The task is to find, among 11 crystals that contain boron, one with a maximum zone-centre phonon frequency without LO shift of 1051.59 cm⁻¹ ± 10.00 cm⁻¹. The candidates are calculated one after another with PBEsol in Quantum ESPRESSO 7.5.

For each candidate, the table lists the volume per atom obtained in earlier calculations.

```
candidate	structure	volume per atom (Å³)
InBN2	I-42d	9.525
Mg3PbB	Pm-3m	19.847
B3SbP2	Imm2	13.353
GaCu2BSe4	I-4	18.912
AlBAs2	P-4m2	18.036
Si2BP	I-42d	15.092
Al3BP2N2	P-4m2	12.847
Be2B	antifluorite	7.868
Al2GaBN4	I-42m	9.363
RuB2	Fddd	8.753
BN	zinc blende	5.867
```

For crystals that contain boron, earlier results suggest that a larger volume per atom usually comes with a lower maximum zone-centre phonon frequency without LO shift, so the choice follows that trend.

1. For InBN2, chosen first, the result is 822.39 cm⁻¹.
2. The last value is too low. Choosing a smaller volume per atom leads to BN, with a volume per atom of 5.867 Å³, which gives 1048.91 cm⁻¹.

With a result this close to 1051.59 cm⁻¹, this crystal is the one looked for, and the search is complete.